# Which pressure gives the wanted lattice parameter c for ZnO (wurtzite)

To find the pressure that gives ZnO (wurtzite) a lattice parameter c of 5.2087 Å (within 0.0050 Å), I ran VASP with PBE at several settings. We can only run it at 0, 2, 4, 6 and 8 GPa.

First I tried 0 GPa. The result was 5.3047 Å. So far the value is too high. Since pressure usually shortens the lattice parameters, the next setting should be 2 GPa. It gives 5.2785 Å. From the last two runs, a linear estimate gives roughly 7.3 GPa. So I ran 8 GPa, the nearest setting. That gave 5.2062 Å. This lies within the tolerance of the target. The search took three runs.

Here are all the runs, in the order I made them.

| pressure (GPa) | c (Å) |
|---|---|
| 0 | 5.3047 |
| 2 | 5.2785 |
| 8 | 5.2062 |